Screening of crystals of space group P2/m for mean nearest-neighbour distance

Among 8 crystals of space group P2/m, a crystal is sought whose mean nearest-neighbour distance equals 1.972 Å, within 0.030 Å. Each candidate is calculated in turn with MACE-MPA-0 in MACE 0.3.16.

Each candidate's mean atomic mass, known beforehand, is given in the following table.

```
candidate,mean atomic mass (u)
ZrTiN2,41.8
La2Mn3Ir3Ge4,109.2
Zr3SiO8,35.8
Zn4Te2SeS,78.5
Co8PdRu,67.9
Co4Ni8PdPt,71.9
TiIrRu2O8,47.5
ScInSeO2,54.1
```

For crystals of space group P2/m, earlier results indicate that the mean nearest-neighbour distance is mostly larger where the mean atomic mass is higher. This trend guides the choice. As a starting point, Co8PdRu is calculated, giving a mean nearest-neighbour distance of 2.475 Å. Because the last result is too high, Zr3SiO8 is chosen next for its lower mean atomic mass, 35.8 u. It yields 1.977 Å. In total two runs were needed to find the crystal that was looked for.